Calculations with PBE+D3(BJ), run in VASP, can tell us at which strain along [100] under uniaxial stress the band gap of GaIn3Se4 (Pm) comes to 0.39 eV, within a tolerance of 0.01 eV. Only the following settings can be computed: -3.6, -2.4, -1.2 and 0 %.

The search opens at -2.4 %, with a result of 0.47 eV. That is too high, and a single run does not show which way to move, so a second run is made at -1.2 %. It gives 0.40 eV. With this, the target of 0.39 eV is met within the tolerance, and no further runs are needed.